From 8 bismuth-doped crystals that contain sulfur, a crystal with a change in volume per atom of 3.9 %, within 0.1 %, was sought. Each candidate was calculated individually with r2SCAN+D3(BJ) in VASP 6.6.1.

Values of the distance to the site's neighbours from earlier calculations are given for all candidates in the table that follows.

| candidate | crystal structure | defect | mean distance to neighbours (Å) |
|---|---|---|---|
| Ti2SnS6 | P-31m | Bi-doped, cell of 27 atoms | 2.658 |
| SnSeS | P3m1 | Bi-doped, cell of 36 atoms | 3.044 |
| PtSnSe2S2 | Pm | Bi-doped, cell of 24 atoms | 2.912 |
| ZrHfSeS3 | P3m1 | Bi-doped, cell of 24 atoms | 3.011 |
| TiSnTe2S2 | P3m1 | Bi-doped, cell of 24 atoms | 2.728 |
| W2Mo2Te3S5 | P3m1 | Bi-doped, cell of 36 atoms | 2.914 |
| ZrHfS4 | P2/m | Bi-doped, cell of 24 atoms | 2.755 |
| TaWS4 | P-6m2 | Bi-doped, cell of 24 atoms | 2.656 |

The choice was guided by earlier results for bismuth-doped crystals that contain sulfur, in which a larger distance to the site's neighbours mostly went with a smaller change in volume per atom.

The search began with Bi-doped SnSeS, which gave 1.0 %. The value was below the target. A crystal with a smaller distance to the site's neighbours, Bi-doped ZrHfS4 at 2.755 Å, was calculated next and yielded 1.1 %. The next candidate, Bi-doped TaWS4, was chosen for its smaller distance to the site's neighbours of 2.656 Å, because the previous value was too low. It gave 4.2 %. A linear estimate from the two most recent results put the target near a distance to the site's neighbours of 2.666 Å. The closest remaining candidate was Bi-doped Ti2SnS6, with 2.658 Å, which yielded 3.8 %. At 3.8 %, the value for Bi-doped Ti2SnS6 satisfied the target.